The minimum direct gap of 13 crystals that contain arsenic is calculated one candidate at a time, with HSE06@PBE in GPAW, until one comes within 0.07 eV of 2.61 eV. The crystal structures were relaxed beforehand with PBEsol, a different method from the one used for these values.

The table below lists each candidate together with its mean atomic mass, which is already known.

\begin{tabular}{lr}
\hline
candidate & mean atomic mass (u) \\
\hline
Al5InAs6 (Cm) & 58.27 \\
Mg4CdHgAs4 (Pm) & 70.99 \\
Al3GaAsP3 (Cm) & 39.81 \\
Al3AsP2 (I-4m2) & 36.30 \\
Ga2In2As3P (Fmm2) & 78.10 \\
Al7Ga2As6P3 (Cm) & 48.38 \\
Rb2Ca2SbAs (P4mm) & 74.63 \\
Ca2AsBr (R-3m) & 58.75 \\
Ga3In2As3P2 (Cm) & 72.55 \\
Ga4SbAsP2 (Pmm2) & 67.19 \\
Al2GaSbAs2 (Imm2) & 65.88 \\
AlBAs2 (R3m) & 46.91 \\
Sr2Ca2As2O (Imm2) & 60.18 \\
\hline
\end{tabular}

For crystals that contain arsenic, a higher mean atomic mass has in earlier results usually been accompanied by a smaller minimum direct gap. The next candidate was selected accordingly. The search begins with Al2GaSbAs2, which gives 1.76 eV. This result is too low, so a crystal with a lower mean atomic mass is taken next: Al7Ga2As6P3, with 48.38 u. It gives 2.51 eV. The straight line through the two latest results indicates a mean atomic mass of about 46.05 u. Among those left, AlBAs2, at 46.91 u, is nearest. It yields 1.32 eV. The calculation for AlBAs2 moved the result away from the target, in contradiction to the rule of thumb. The mean atomic mass alone does not decide the outcome, and further candidates are calculated. Since the result is too low, Al3AsP2 is chosen next for its lower mean atomic mass of 36.30 u. Its calculated value is 2.59 eV. As the result lies within the tolerance, the search ended with this crystal.